# A search among crystals of four elements for a given volume per atom

Target: a volume per atom of 23.612 Å³, within 0.500 Å³. Candidates: 11 crystals of four elements. Method: LDA in GPAW, one candidate per run.

For each candidate, the known mean atomic mass is given below.

| candidate | structure | mean atomic mass (u) |
|---|---|---|
| AlInAsP | P3m1 | 61.92 |
| YScIn2N4 | Pmm2 | 52.44 |
| LuScGaAu | F-43m | 121.65 |
| ScNbSi2O8 | I-4m2 | 26.84 |
| TiInFeCo | F-43m | 69.37 |
| SnPbTeSe | P3m1 | 133.12 |
| ScAlCdAu | F-43m | 95.33 |
| AlTlAsP | P3m1 | 84.31 |
| MgAgPdSn | F-43m | 89.33 |
| Si3GeSe4S4 | P1 | 50.08 |
| Ba2ZrTiO6 | P4mm | 50.97 |

This trend holds for crystals of four elements in earlier results: a higher mean atomic mass mostly means a larger volume per atom. It guides the next choice. A first calculation, for AlTlAsP, gives 24.129 Å³. Too high, so a crystal with a lower mean atomic mass is tried: AlInAsP, at 61.92 u, which gives 23.399 Å³. It meets the target within the tolerance. The search ends after two runs.